**Share of Cd replaced by Zn needed to reach a target lattice parameter b in Cd4TeSeS2 (Pm)**

We look for the share of Cd replaced by Zn at which the lattice parameter b of Cd4TeSeS2 (Pm) equals 4.17 Å, allowing a tolerance of 0.02 Å. The answer comes from calculations with r2SCAN in VASP. The runs were limited to 0, 37.5, 50, 75 and 100 %, and any answer has to be chosen from among these settings.

At 75 %, the starting point, the result is 4.06 Å. This is too low, and with only one run it is not yet clear which way to go. A second run is therefore made at 50 %, giving 4.11 Å.

The last two results, joined by a straight line, reach the target at about 20 %. Taking the nearest available setting, 37.5 %, gives 4.17 Å. This is close enough to 4.17 Å to stop, after three runs in total.